Here we look for a crystal among 10 crystals of four elements with an effective electron mass of 0.252 mₑ, within 0.040 mₑ, calculating the effective electron mass with r2SCAN in VASP candidate by candidate. Earlier calculations already give the band gap for every candidate, as listed here.

```
candidate,band gap (eV)
NaZr2BiO6 (R3),3.661
Ge4SnTe4Se (Cm),0.554
Ba3GaPO7 (P6_3mc),3.682
Sc2BeP2S (P-6m2),0.728
Y3Ta2Al3O14 (C2),3.952
HfSi2PbO8 (P3),2.333
ScInCu2O4 (P2/m),1.659
Ag2GePbTe4 (Ama2),0.820
Al2GaInSb4 (P1),0.717
Hf2SiSnO8 (Immm),3.394
```

As a guide, earlier results show that crystals of four elements with a larger band gap mostly have a larger effective electron mass.

First up is Ba3GaPO7, with a result of 0.545 mₑ. To bring the value down, a crystal with a smaller band gap is needed. Hf2SiSnO8, with a band gap of 3.394 eV, gives 0.410 mₑ. That is above the target. Next comes ScInCu2O4, with a smaller band gap of 1.659 eV, and it gives 0.640 mₑ. The result for ScInCu2O4 moved away from the target, against the rule of thumb, so the band gap is not all that counts. The search goes on. To bring the value down, a crystal with a smaller band gap is needed. Ge4SnTe4Se, with a band gap of 0.554 eV, gives 0.236 mₑ. This is the crystal that was being looked for, so the search ends here.